At which biaxial strain in the (0001) plane does the density of MgZn2O3 (P3m1) come to 4.613 g/cm³, within 0.006 g/cm³? I answered this with vdW-DF-cx calculations in SIESTA 5.4.2. Runs can be done at -0.75, 0, +0.75 and +1.5 % and at no other setting.

At 0 %, the first run gave 4.654 g/cm³. The value so far is too high. Since stretching a crystal usually lowers its density, I moved to +1.5 %, which gave 4.572 g/cm³. The last two runs put the target at about +0.75 % on a straight line. At +0.75 %, the nearest available setting, I got 4.613 g/cm³. Since this lies within the tolerance, no further runs were needed. The search took three runs in total.